Search over 8 crystals of space group I-42m that contain fluorine for a band gap on the k-point mesh of 1.75 eV within 0.10 eV. Method: PBE+U in VASP 6.6.1, one candidate per run. Zero stands for any gap under 0.1 eV.

Known mean atomic mass of each candidate:

```
candidate   mean atomic mass (u)
RbFe3F10                   31.64
Mg2VF8                     22.87
Fe4Hg3O6F6                 54.48
NaFe3F10                   27.18
KNi3F10                    28.94
YCo2F8                     32.61
GdMn2F8                    38.10
ErMn2F8                    39.01
```

Guide: for crystals of space group I-42m that contain fluorine, earlier results show a smaller band gap on the k-point mesh mostly where the mean atomic mass is higher.

The first candidate is YCo2F8, with a band gap on the k-point mesh of 0.00 eV. Too low. Next is Mg2VF8, whose mean atomic mass is lower (22.87 u). Result: 1.73 eV. This is the crystal sought. The search took two runs.